### Adjustment of thickness of a film with (11-20) faces to reach a set ionisation energy for CsKPtBr3Cl3 (R3m)

Calculations with PBE in GPAW 26.7.0 were used to find at which thickness of a film with (11-20) faces the ionisation energy of CsKPtBr3Cl3 (R3m) came to 6.611 eV, within 0.006 eV. The available settings were limited to 3.7, 7.5, 11.2 and 15 Å, and no runs were made at other values.

At 15 Å, the starting point, the result was 6.641 eV. The value from the first run was too high, and that run had already used a setting at the limit of the range. This left settings on one side only. The run with 11.2 Å gave 6.623 eV. The change was in the right direction but too small. A run further along, at 3.7 Å, gave 6.501 eV. Next came 7.5 Å, between 3.7 Å and 11.2 Å, whose results lay on either side of the target. It gave 6.609 eV. The result at 7.5 Å, 6.609 eV, met the target of 6.611 eV, which ended the search after four runs.